At what biaxial strain in the (001) plane is the mean nearest-neighbour distance of AlGaSbAs (Pmm2) equal to 2.5166 Å, within 0.0010 Å? SG4 calculations in VASP 6.6.1 give the answer. Runs are possible only at the following settings: -2.4, -1.6, -0.8 and 0 %.

First run: 0 %, result 2.5194 Å. The value so far is too high. Since stretching a crystal usually moves its atoms apart, the next setting is -1.6 %. It gives 2.5048 Å.

The target sits between the runs at -1.6 % and 0 %, so the next run is at -0.8 %, with 2.5121 Å. No setting meets the target. -0.8 % and 0 % are neighbours, and the target lies between their results, but neither is within the tolerance. The closest is 0 %, with 2.5194 Å. A straight line between the two results reaches 2.5166 Å at about -0.31 %.